## Searching over the share of In replaced by Ga for a wanted density in LiInSe2 (R3m)

At which share of In replaced by Ga does the density of LiInSe2 (R3m) reach 4.17 g/cm³, within 0.01 g/cm³? Calculations with PBE in GPAW should answer this. Keep in mind that runs are restricted to 0, 25, 50, 75 and 100 %.

The first run, at 25 %, gives 4.23 g/cm³. That is too high. One run alone does not tell which way to go, so the next is at 0 %. It gives 4.30 g/cm³.

A straight line through the last two runs reaches the target at about 46 %. The nearest available setting is 50 %, which gives 4.17 g/cm³. That is within the tolerance, so the search stops here.